There are 12 candidates, all crystals of space group C2/m. The goal is a Debye temperature of 181.77 K, with a tolerance of 20.00 K. Calculations use PET-OMat-S in UPET 0.3.1, one crystal at a time. Each candidate has a mean nearest-neighbour distance from earlier calculations. These are listed below.

| candidate | mean nearest-neighbour distance (Å) |
|---|---|
| AlCo2Ni | 2.4646 |
| V2NiSnO8 | 1.7887 |
| Ru2W3Si10 | 2.5315 |
| GeSn4PbTe6 | 3.1285 |
| Sc4AlGaN6 | 2.1535 |
| Ag2GePbS4 | 2.6694 |
| Pb7Te2S5 | 3.0141 |
| Ca2VPtO6 | 2.0636 |
| HfNb4N5 | 2.1913 |
| WMo5N6 | 2.1745 |
| Ti3V3C2N4 | 2.0402 |
| TaMo3N2 | 2.1206 |

The choice is guided by earlier results for crystals of space group C2/m. There, a larger mean nearest-neighbour distance usually means a lower Debye temperature.

1. Candidate one is WMo5N6. Result: 701.09 K.
2. That is too high. The next candidate has a larger mean nearest-neighbour distance: GeSn4PbTe6, at 3.1285 Å. It gives 187.97 K.

This is the crystal sought. The search ends.